## Picking out one of the crystals that contain hydrogen by its minimum direct gap

Which of these 8 crystals that contain hydrogen has a minimum direct gap of 6.50 eV, within 0.20 eV? I calculated the minimum direct gap one candidate at a time with r2SCAN in VASP 6.6.1. The crystal structures were relaxed with HSE06+D3 beforehand. The candidates, with their mean atomic mass, which is known already:

| candidate | mean atomic mass (u) |
|---|---|
| H4SeCN2 (Pmc2_1) | 15.4 |
| H2C9S2I2N2 (P-1) | 26.8 |
| H11C16N3 (P-1) | 8.2 |
| H4CN2O (P-42_1m) | 7.5 |
| H3C4S3N (P2_1/c) | 14.7 |
| H4CSN2 (P-42_1m) | 9.5 |
| SiH9C3Cl (P2_1/m) | 7.8 |
| H4SeCN2 (P-42_1m) | 15.4 |

Among crystals that contain hydrogen, a higher mean atomic mass has mostly gone with a smaller minimum direct gap in earlier results, so the search uses that as a guide.

Candidate 1 is H2C9S2I2N2, with a minimum direct gap of 1.64 eV. The result is below the target, so the next candidate should have a lower mean atomic mass. H4CSN2 has 9.5 u and comes out at 4.35 eV. That's too low, so next is a crystal with a lower mean atomic mass: SiH9C3Cl, at 7.8 u. It gives 6.42 eV. That is the one. Finished after three runs.